**Band gap of AlGa3In2As6 (Cm) as a function of biaxial strain in the (001) plane**

Target: a band gap of 0.37 eV for AlGa3In2As6 (Cm), to within 0.01 eV. Variable: biaxial strain in the (001) plane. Calculations: PBE, SIESTA 5.4.2. The crystal structures were relaxed beforehand with r2SCAN. Calculations are available only at -2.4, -1.2, 0 and +1.2 %.

The search begins at 0 % with a result of 0.31 eV. Too low, and with a single point the direction is undetermined. A second run at -2.4 % yields 0.39 eV. Since the results at -2.4 % and 0 % bracket the target, -1.2 % is tried next and gives 0.36 eV. This meets the target: at -1.2 %, the value is 0.36 eV. The search took three runs. The setting for exactly 0.37 eV, interpolated from the runs, is about -1.60 %.